## Biaxial strain in the (001) plane needed to reach a target density for CaBHO3 (P2_1/c)

Sought here is the biaxial strain in the (001) plane that gives CaBHO3 (P2_1/c) a density of 2.547 g/cm³ within 0.004 g/cm³. The values come from PBE in CP2K 2026.2. At settings other than -2, -1, 0, +1 and +2 %, no runs can be done.

The search begins at 0 %, with a result of 2.503 g/cm³.

It is known that stretching a crystal usually lowers its density. With the current value too low, that points to -2 %, and the run there gives 2.545 g/cm³. This falls within the tolerance, so the search for 2.547 g/cm³ ends with two runs.